At which uniaxial strain along z does the shortest interatomic distance of MoSi2 (I4/mmm) reach 2.576 Å, within 0.004 Å? Calculations with LDA in the unnamed plane-wave code are used to answer this. Calculations are available at -3, -2.5, -2, -1.5, -1, -0.5, 0, +0.5, +1, +1.5, +2, +2.5 and +3 % and at no other settings.

A first calculation is made at +1 % and returns 2.585 Å. So far the result is too high. It is known that stretching a crystal usually moves its atoms apart, and this points the search toward -0.5 %. The value there is 2.552 Å.

A straight line through the last two runs reaches the target at about +0.59 %. The nearest available setting is +0.5 %, which gives 2.575 Å. Since this falls within the tolerance, the search is complete.